**Which pressure gives ScAlIn4N6 (P3m1) the lattice parameter c we want?**

Calculations with PBEsol, run in Quantum ESPRESSO 7.5, are used here to find the pressure that brings the lattice parameter c of ScAlIn4N6 (P3m1) to 16.29 Å within 0.03 Å. The search is confined to 0, 5, 10, 15 and 20 GPa, as these are the only settings at which runs can be made.

At 0 GPa, the starting point, the result is 16.70 Å. The result so far is too high, and physics points the way: pressure usually shortens the lattice parameters. Moving accordingly to 10 GPa gives 16.37 Å. The direction was right but the distance was not, so 20 GPa comes next, with a result of 16.12 Å. The last two points, joined by a straight line, suggest about 13.2 GPa. Taking the nearest setting, 15 GPa, the result is 16.24 Å. Neither 10 GPa nor 15 GPa lands within the tolerance, although these neighbouring settings give results on either side of 16.29 Å. The nearer one is 15 GPa, with 16.24 Å. Interpolating in a straight line, the target would be reached at about 13.1 GPa.